The task is to find, among 12 crystals of three elements, one whose elastic constant C44 is 75.7 GPa to within 4.0 GPa. Each candidate is calculated in turn with PET-OMAD-S in UPET. The table below lists the volume per atom for each candidate, taken from earlier calculations.

| candidate | structure | volume per atom (Å³) |
|---|---|---|
| ZrMoN2 | P4/mmm | 10.74 |
| BaPdAs | P-6m2 | 25.45 |
| LiCoO2 | R-3m | 7.89 |
| Zn2CuAg | P4/mmm | 13.71 |
| Hf3AlB8 | P6/mmm | 9.46 |
| HfNbN2 | P-6m2 | 10.88 |
| MgCdAg2 | Heusler | 17.82 |
| Sr2PI | R-3m | 33.27 |
| InBSb2 | R3m | 25.15 |
| Na3PSe4 | I-43m | 23.63 |
| AlIn3As4 | P3m1 | 26.86 |
| HfSiO4 | I4_1/a | 9.61 |

For crystals of three elements, earlier results suggest that the elastic constant C44 tends to be lower when the volume per atom is larger. We let this guide the search.

Our first choice is InBSb2, which gives 25.3 GPa. Since the value is too low, we look for a smaller volume per atom. MgCdAg2, at 17.82 Å³, gives 55.2 GPa. Drawing a straight line through the last two points, we expect the target near a volume per atom of 12.79 Å³. The closest remaining candidate is Zn2CuAg, at 13.71 Å³, which yields 74.1 GPa. The result fits the target of 75.7 GPa, so this is the crystal we wanted. In all, the search took three runs.